Target: a density of 3.183 g/cm³ ± 0.005 g/cm³ for SiC (P6_3mc), by adjusting the biaxial strain in the (11-20) plane. Calculations: MEAM, LAMMPS. Settings available for runs: 0, +0.8, +1.6 and +2.4 %. Intermediate values are not covered.

Starting at 0 %, the result is 3.216 g/cm³. Stretching a crystal usually lowers its density. With the value so far too high, the search continues at +0.8 %, which yields 3.180 g/cm³. That is close enough to the target of 3.183 g/cm³, and no further runs are needed.